**Choice of pressure for a set band gap of MgSn3O4 (P4mm)**

The question is at which pressure the band gap of MgSn3O4 (P4mm) reaches 0.980 eV, within 0.020 eV. Calculations with SCAN in VASP answer it. These calculations start from structures relaxed with rev-vdW-DF2. The permitted settings are 0, 0.5, 1 and 1.5 GPa. Runs at other settings are not possible.

Run one is at 0 GPa. It gives 1.323 eV. The opening run used the extreme setting at one end. Its value lay above the target. The remaining candidates all lie on one side of it. Of these, 0.5 GPa comes next. It yields 1.197 eV. The last two runs define a straight line. It meets the target at about 1.36 GPa. At 1.5 GPa, the nearest setting, the value is 0.971 eV. The tolerance is met. The search is complete after three runs.

Every run is listed in the table that follows. The rows keep the order in which the runs were made.

```
pressure (GPa)	band gap (eV)
0	1.323
0.5	1.197
1.5	0.971
```